The task is to find, among 10 crystals of space group P3m1, a crystal whose maximum zone-centre phonon frequency without LO shift is 328 cm⁻¹ to within 10 cm⁻¹. Each candidate is calculated in turn with r2SCAN+D3(BJ)-ATM, using the unnamed plane-wave code. For every candidate the mean nearest-neighbour distance is known from earlier calculations, and the table below summarises these values.

| candidate | mean nearest-neighbour distance (Å) |
|---|---|
| Cd4SeS3 | 2.5480 |
| HfSeS | 2.5845 |
| Al3AsP2 | 2.3767 |
| MgZn3Se4 | 2.4562 |
| MgZn3S4 | 2.3369 |
| Al2InP2N | 2.2474 |
| Ga3InTe2Se2 | 2.5597 |
| GaAlSb2 | 2.6513 |
| Al2SbAs | 2.5162 |
| MgZn3O4 | 1.9656 |

Earlier results for crystals of space group P3m1 show that those with a larger mean nearest-neighbour distance mostly have a lower maximum zone-centre phonon frequency without LO shift, and we use this to guide the choice of candidates. The first candidate is MgZn3S4, and the calculation gives 399 cm⁻¹. Since we are above the target, the next candidate should have a larger mean nearest-neighbour distance. We choose MgZn3Se4, whose mean nearest-neighbour distance is 2.4562 Å, and get 326 cm⁻¹. This is the crystal we wanted, found after two runs.